**Target refractive index within crystals that contain sulfur**

Target: a refractive index of 2.5, within 0.1, among 14 crystals that contain sulfur. Calculations run one candidate at a time, with PBE in VASP. The candidates, with minimum direct gap as known from earlier calculations:

| candidate | structure | minimum direct gap (eV) |
|---|---|---|
| CsLuS2 | R-3m | 2.76 |
| RbLiSO4 | P6_3 | 5.39 |
| Mg4Se3S | Pm-3m | 1.88 |
| Zn6BeCdS8 | P-42m | 2.08 |
| NaLiSO4 | P6_3 | 4.97 |
| MgS | zinc blende | 3.38 |
| Mg5Te2SeS2 | I-4m2 | 1.92 |
| KLi2PS4 | I-42m | 2.47 |
| CaS | P6_3/mmc | 3.09 |
| ZnPbS2 | P3m1 | 1.70 |
| LiZnPS4 | I-4 | 3.07 |
| Li8S3O | Pm-3m | 3.03 |
| K2S | antifluorite | 2.49 |
| CaZn3S4 | Amm2 | 1.98 |

Among crystals that contain sulfur, a larger minimum direct gap has mostly gone with a lower refractive index in earlier results, so that guides which candidate to try.

The search begins with Li8S3O, whose refractive index is 1.9. Since the value is too low, ZnPbS2 is tried next for its smaller minimum direct gap of 1.70 eV. It gives 2.7. A straight line through the last two results puts the target at a minimum direct gap of about 2.03 eV. Of those left, CaZn3S4 comes nearest (1.98 eV) and gives 2.3. A linear estimate from the last two results points to a minimum direct gap near 1.84 eV. The closest remaining candidate is Mg4Se3S, at 1.88 eV, which gives 2.5. Found after four runs: this crystal is within the tolerance of the target value.